Target mean nearest-neighbour distance for Si2P2O (Cmc2_1): a scan over biaxial strain in the (001) plane

The target is a mean nearest-neighbour distance of 1.903 Å for Si2P2O (Cmc2_1), with a tolerance of 0.001 Å. The setting varied is the biaxial strain in the (001) plane. Each run uses PBE in CP2K. Calculations could be carried out at -2, -1, 0, +1 and +2 % and at no other settings.

The first run, at −2 %, gives 1.888 Å. The result so far is too low. It is known that stretching a crystal usually moves its atoms apart. The next run therefore uses −1 %. It gives 1.893 Å.

The last two runs suggest, on a straight line, a setting of about +1.0 %. The closest available choice is +1 %, which gives 1.903 Å. This is close enough to the target value of 1.903 Å. The search therefore ends.